We determine at what biaxial strain in the (001) plane the effective hole mass of Mg2Zn3O5 (Imm2) comes to 1.197 mₑ within a tolerance of 0.005 mₑ. The calculations are carried out with PBEsol in VASP. Within the present set of calculations, the setting can take only the values -1, -0.5, 0 and +0.5 %, and values in between are not accessible.

The first run, at +0.5 %, gives 1.244 mₑ. The extreme setting used in the first run produced a value that was too high, which leaves only one side of the range open. The run with 0 % follows and gives 1.208 mₑ. The change moved the value toward the target without reaching it. The next run is therefore made further on, at -0.5 %, and yields 1.182 mₑ. Since -0.5 % and 0 % are adjacent settings whose results bracket the target of 1.197 mₑ, and neither result falls within the tolerance, the search closes without success. The best available choice is 0 %, at 1.208 mₑ, and the straight line joining the two results meets the target at about -0.21 %.